Screening crystals of space group P-3m1 for a target volume per atom

This search identifies, among 13 crystals of space group P-3m1, a crystal whose volume per atom equals 14.918 Å³ within 0.500 Å³, calculating one candidate at a time (MACE-MPA-0+D3(BJ), MACE).

Already known for all candidates is the mean atomic mass, shown below.

```
candidate,mean atomic mass (u)
ZrSn2S6,58
MgH2O2,12
YbGdAl2O6,48
ZnH2O2,20
LaScAl2O6,33
PtSnS4,74
Sr3SeO2,62
LaIn2AsO6,54
GaInCu2O4,47
BaHfP2O8,42
Lu2GaInO6,63
HfTiS4,59
Ga2NiS4,47
```

Earlier results show that crystals of space group P-3m1 with a higher mean atomic mass mostly have a larger volume per atom. The selection follows this trend.

1. The calculation begins with GaInCu2O4 and yields 12.640 Å³.
2. To raise the result, the next candidate has a higher mean atomic mass: LaIn2AsO6 at 54 u, yielding 14.719 Å³.

The search stops here: this is the crystal sought.